# Lattice parameter a of AlN (wurtzite) as a function of pressure

This search uses PBEsol in GPAW to find out at which pressure the lattice parameter a of AlN (wurtzite) comes to 3.1022 Å, within 0.0020 Å. Runs can be done only at 0, 2, 4 and 8 GPa, and at no other settings.

First up is 0 GPa, giving 3.1208 Å. So far the result is too high, and pressure usually shortens the lattice parameters. That points to 2 GPa, and the run there gives 3.1115 Å.

A linear estimate from the last two runs points to about 4.0 GPa. The closest setting we can use is 4 GPa, and it gives 3.1025 Å. Close enough to 3.1022 Å, so no further runs are needed.